This section asks which biaxial strain in the (001) plane gives MoB (Cmcm) a maximum zone-centre phonon frequency without LO shift of 718.2 cm⁻¹, within 2.0 cm⁻¹. Each run is a PBEsol calculation in the unnamed plane-wave code. Runs can be carried out at -1.6, -0.8, 0, +0.8 and +1.6 % but not in between or beyond these settings.

At 0 %, the starting point, the result is 701.9 cm⁻¹.

This is too low, and a single run does not show which way to go, so a second run follows at −0.8 %. It gives 692.7 cm⁻¹.

A straight line through the last two runs reaches the target at about +1.42 %. The nearest available setting is +1.6 %, which gives 717.9 cm⁻¹.

Since this lies within the tolerance, no further runs are needed.